To find the biaxial strain in the (001) plane that brings the mean nearest-neighbour distance of TiNbPb2O6 (P4/mmm) to 2.151 Å within 0.001 Å, a series of MACE-MPA-0 calculations was run in MACE 0.3.16. Calculations are, however, available only at -2.25, -1.5, -0.75 and 0 %, so the answer must be drawn from these settings alone.

We begin at 0 %, which gives 2.161 Å. It is known that stretching a crystal usually moves its atoms apart. As the result obtained so far is too high, the search moves accordingly to −0.75 %, where the value is 2.157 Å. The change was in the right sense but too small, and −1.5 %, beyond the last setting, is tried next. This yields 2.151 Å. The target of 2.151 Å is thereby met to within the tolerance, and the search stops here.